# Searching crystals that contain germanium for a target minimum direct gap

We look for a crystal among 11 crystals that contain germanium with a minimum direct gap of 2.2 eV. A result within 0.1 eV counts. Each candidate is calculated on its own with LDA in GPAW. The relaxation of the structures was done beforehand, with r2SCAN+D3(BJ).

We already know the mean atomic mass for all candidates. The table shows these values.

```
candidate  structure  mean atomic mass (u)
GeBr4         P2_1/c                  78.4
GeSnTeSe       P-6m2                  99.5
Al2Ge4O11        P-1                  30.6
Ge3As2P         C2/m                  66.5
GeS2            Ibam                  45.6
Si3GeS8        I-42m                  34.4
MgGeO3          P4mm                  29.0
GeSnSe2S2         Pm                  68.9
MgGeO3           R-3                  29.0
GeSe2           Ibam                  76.9
AlGeTe3        P-31m                  96.5
```

Among crystals that contain germanium, a higher mean atomic mass mostly goes with a smaller minimum direct gap. This is known from earlier results. It guided my choice.

The first candidate is Ge3As2P. Its minimum direct gap comes out as 0.4 eV.

That value is too low. We move to a lower mean atomic mass and take MgGeO3 (P4mm), whose mean atomic mass is 29.0 u. The result is 2.6 eV.

The last two results give a linear estimate of about 35.8 u for the mean atomic mass. Among those left, Si3GeS8 is nearest, at 34.4 u. It gives 1.3 eV.

A linear estimate from the last two results gives a mean atomic mass of about 30.7 u. Al2Ge4O11 is the closest of the remaining candidates, with 30.6 u. It gives 2.2 eV.

This result is within the tolerance, so the search is over. This is the crystal we wanted.